# Finding the biaxial strain in the (0001) plane that gives WMo3N4 (P-3m1) the wanted strain normal to the plane

The strain normal to the plane of WMo3N4 (P-3m1) depends on the biaxial strain in the (0001) plane. Target: −1.4 %, tolerance 0.1 %. Each run is a PET-OMAD-S calculation in UPET 0.3.1. We can run at -2, -1, +1 and +2 % and at no other setting.

Run 1 at +1 % gives −0.7 %.

The value so far is too high. Since a crystal that is stretched in a plane usually gets thinner across it, the next setting is +2 %. It gives −1.4 %.

That meets the target of −1.4 % within the tolerance. No further runs are needed.